Crystals that contain cobalt with a chosen net spin moment per atom

Here we look for a crystal among 14 crystals that contain cobalt with a net spin moment per atom of 0.4 μB, within 0.1 μB, calculating the net spin moment per atom with r2SCAN in VASP 6.6.1 candidate by candidate. The density of states near the Fermi level of each candidate comes from earlier calculations and is collected in the following table.

| candidate | structure | DOS within 0.2 eV of the Fermi level (states/eV per atom) |
|---|---|---|
| AlCoAg | half-Heusler | 1.0 |
| TiNbCo4 | F-43m | 1.1 |
| Ti2TaCo6 | C222 | 1.0 |
| BaSrCo2O6 | P-6m2 | 0.4 |
| CoPt | CsCl type | 0.8 |
| CoNi2Pd3 | Amm2 | 1.0 |
| CoNi6Pd | P4/mmm | 1.1 |
| CoRuSiGe | Pmn2_1 | 0.5 |
| MnCo | CsCl type | 0.8 |
| AlCoCuIr | P3m1 | 0.7 |
| ZnCo3C | Pm-3m | 0.7 |
| Co2NiIr | P4/mmm | 0.9 |
| CoNi3Ag4 | R3m | 0.7 |
| CoO | rock salt | 1.8 |

For crystals that contain cobalt, earlier results point to a simple pattern: the density of states near the Fermi level and the net spin moment per atom tend to rise together. A higher density of states near the Fermi level mostly means a larger net spin moment per atom, and the choice follows from that.

1. Starting with CoRuSiGe, the calculation gives 0.2 μB.
2. That is too low, so the next candidate has a higher density of states near the Fermi level: AlCoCuIr, with 0.7 states/eV per atom. It gives 0.4 μB.

This is the crystal that was being looked for, so the search ends here.